Minimum direct gap of MoS2 (P6_3/mmc) as a function of pressure

The aim here is to find the pressure at which MoS2 (P6_3/mmc) has a minimum direct gap of 1.707 eV, within 0.004 eV. The minimum direct gap was calculated with TPSS in Quantum ESPRESSO. Before these calculations, the structures were relaxed with a different method, PBE+D3(BJ). The setting can take only the values 0, 1.5, 3 and 4.5 GPa, and no other values were available for the calculations.

The first run, at 3 GPa, gives 1.764 eV. The value is above the target. Since one run alone cannot tell us which way to go, we tried 0 GPa next and obtained 1.709 eV. That result lies within the tolerance, so the search stops after two runs.